# Matching a set maximum zone-centre phonon frequency without LO shift across crystals that contain sulfur

The search covers 15 crystals that contain sulfur. Its aim is a maximum zone-centre phonon frequency without LO shift of 479.37 cm⁻¹, within 10.00 cm⁻¹. Each step is one calculation with PBEsol in VASP.

Earlier calculations give the volume per atom of each candidate. The table lists these values.

| candidate | structure | volume per atom (Å³) |
|---|---|---|
| InPS4 | I-4 | 23.8 |
| HfS2 | Fd-3m | 22.0 |
| MgZnS2 | R3m | 20.8 |
| CuS | zinc blende | 16.9 |
| CaAg2S2 | P-3m1 | 19.8 |
| ZnCd2Te2S | I-4m2 | 28.8 |
| Ba2ZnWS6 | Fm-3m | 22.0 |
| MgZnCd2S4 | R3m | 22.8 |
| WSO6 | P4mm | 12.0 |
| CdPbTeS | R3m | 26.2 |
| Mg2SO | P4/mmm | 13.8 |
| Cd4HgS5 | R3m | 25.0 |
| Zr2SiGeS2 | P-4m2 | 16.9 |
| BaS | zinc blende | 41.7 |
| Ba5Se4S | Immm | 34.4 |

For crystals that contain sulfur, the volume per atom and the maximum zone-centre phonon frequency without LO shift tend to move in opposite directions. A larger volume per atom usually means a lower maximum zone-centre phonon frequency without LO shift. The search uses this pattern.

The search starts with CdPbTeS. The result is 178.63 cm⁻¹. This is below the target. The next candidate should have a smaller volume per atom. The choice is CuS (16.9 Å³), which gives 284.15 cm⁻¹. A result that is too low calls for a smaller volume per atom. The candidate WSO6 has 12.0 Å³. It yields 1226.72 cm⁻¹. The target is lower. Hence Mg2SO is tried, whose volume per atom is larger at 13.8 Å³. Its value is 483.16 cm⁻¹. With this result the search is complete after four runs. This crystal is the answer.